# Tuning the strain normal to the plane of GaAlN2 (P3m1) by biaxial strain in the (0001) plane

To establish the biaxial strain in the (0001) plane that gives GaAlN2 (P3m1) a strain normal to the plane of 1.081 %, within 0.100 %, a series of PET-OMAD-S+D3(BJ) calculations is run in UPET. Calculations are available only at -2, -1, +1 and +2 %.

Starting at -1 %, the calculation gives 0.544 %. A crystal that is stretched in a plane usually gets thinner across it, as is known. As the value so far is too low, the search continues with -2 %, which produces 1.105 %. The result meets the target of 1.081 % within the tolerance, so the search stops after two runs.